The question is which of 10 crystals of space group P-3m1 has a Fermi velocity of 5.81 ×10⁵ m/s to within 0.10 ×10⁵ m/s. The Fermi velocity is obtained candidate by candidate from PBE+SOC calculations in FLEUR. The crystal structures had been relaxed beforehand with a different method, PBE. Each candidate's mean atomic mass is known already. These values are listed below.

```
candidate,mean atomic mass (u)
NbMoN2,54.2
ZrMoN2,53.8
VMoN2,43.7
TiMoN2,43.0
RuMoN2,56.3
FeMoP2,53.4
HfMoN2,75.6
HfMoP2,84.1
WMoN2,77.0
TaMoN2,76.2
```

To decide which candidate to try, we rely on earlier results for crystals of space group P-3m1, in which those with a higher mean atomic mass mostly also have a higher Fermi velocity.

Beginning with WMoN2, we find a Fermi velocity of 7.04 ×10⁵ m/s. The result is too high, so we pick NbMoN2, which has a lower mean atomic mass of 54.2 u. Its calculation gives 5.78 ×10⁵ m/s. This is the crystal we were looking for, so the search ends here after two runs.